Screening crystals that contain magnesium for a target elastic constant C12

We sought, among 9 crystals that contain magnesium, a crystal with an elastic constant C12 of 43.90 GPa to within 4.00 GPa. Candidates were calculated one after another with PBE using VASP 6.6.1.

Values of the formation energy from earlier calculations are collected for all candidates in the following table.

```
candidate,structure,formation energy (eV/atom)
MgSnN2,P3m1,-0.244
Mg2HfGeO6,R3,-2.636
MgCdTe2,R3m,-0.665
MgCoO2,P3m1,-1.648
MgZnGe2O6,R3,-1.845
Mg3HgS4,P3m1,-1.090
Mg4Te3S,P-4m2,-0.980
MgCd,WC type,-0.068
Mg2ZrO4,spinel,-2.993
```

Earlier results establish a tendency within crystals that contain magnesium: those with a higher formation energy mostly have a lower elastic constant C12. The candidates were chosen with this in mind.

For MgCdTe2, the first candidate, the calculation yields 26.53 GPa. To raise the result, we selected a crystal with a lower formation energy: Mg3HgS4, at -1.090 eV/atom. Its calculation yields 45.44 GPa. The result lies within the tolerance, and this crystal is therefore the one sought.